The search concerned 12 crystals of space group Pmma. A mean nearest-neighbour distance of 1.81 Å, with a tolerance of 0.03 Å, was to be found, and the candidates were calculated one at a time at the rev-vdW-DF2 level with VASP 6.6.1. The mean atomic mass was available for every candidate in advance and is tabulated below.

| candidate | mean atomic mass (u) |
|---|---|
| BSbN2 | 40.1 |
| ReSnS4 | 72.2 |
| WSnO5 | 54.6 |
| InAlN2 | 42.5 |
| AlBSb2 | 70.3 |
| CuGeO3 | 36.8 |
| WMoSe4 | 99.3 |
| GaAlN2 | 31.2 |
| ScBN2 | 20.9 |
| AlBAs2 | 46.9 |
| ZnPbO2 | 76.1 |
| SnPbO2 | 89.5 |

For crystals of space group Pmma, it was found earlier that the mean nearest-neighbour distance is mostly larger where the mean atomic mass is higher. This trend is used in selecting candidates. The calculations began with AlBAs2, whose mean nearest-neighbour distance came out as 2.07 Å. The value exceeds the target. Accordingly, ScBN2, whose mean atomic mass is lower at 20.9 u, was calculated next and yielded 1.62 Å. A linear estimate from the last two results placed the target at a mean atomic mass of about 31.9 u. The nearest candidate left was GaAlN2 (31.2 u), which gave 1.81 Å. This crystal meets the tolerance and is recorded as the result of the search, which required three runs.